**Screening films that contain gallium for a chosen band gap**

One at a time, 16 films that contain gallium are calculated with PBE in Quantum ESPRESSO 7.5 until one has a band gap of 2.211 eV, within 0.090 eV. For each candidate, the mean nearest-neighbour distance is known from earlier calculations:

```
candidate         crystal structure                     film  mean nearest-neighbour distance (Å)
Ga2O3(100)                     C2/m                    6.1 Å                                 1.89
AlGaO3(11-20)                   R3c                    4.9 Å                                 1.85
GaAlN2(010)                      Cm                    6.3 Å                                 1.85
GaInP2(11-20)                  P3m1                    6.1 Å                                 2.41
Ga5As2P3(100)                 I-4m2                    7.9 Å                                 2.38
Ga2PN(11-20)                   P3m1                    3.6 Å                                 1.96
Al3Ga2As3P2(100)               Imm2                    4.0 Å                                 2.35
AlGa2As2P(100)                 Imm2                    6.0 Å                                 2.41
YGa2(11-20)                       –  13 Å, Ga at the surface                                 2.71
Zr2GaInC2N2(110)                  –   9 Å, Ga at the surface                                 2.16
AlGa4P5(100)                   Imm2                    7.8 Å                                 2.35
CaGa2P2(11-20)             P6_3/mmc                    5.8 Å                                 2.44
GaN(110)                zinc blende                    6.4 Å                                 1.91
GaCo(110)                 CsCl type                    8.2 Å                                 2.46
GaInAsP(010)                     Cm                    8.3 Å                                 2.45
Al2GaInP4(010)                   Cm                    4.0 Å                                 2.33
```

In earlier results for films that contain gallium, mean nearest-neighbour distance and band gap mostly move in opposite directions, a larger mean nearest-neighbour distance coming with lower values of band gap. The next candidate is chosen accordingly.

The first candidate is YGa2(11-20), with a band gap of 0.000 eV.

That is too low, so a crystal with a smaller mean nearest-neighbour distance comes next: Ga2PN(11-20), with 1.96 Å. It gives 2.298 eV.

This is the crystal that was looked for, and the search ends.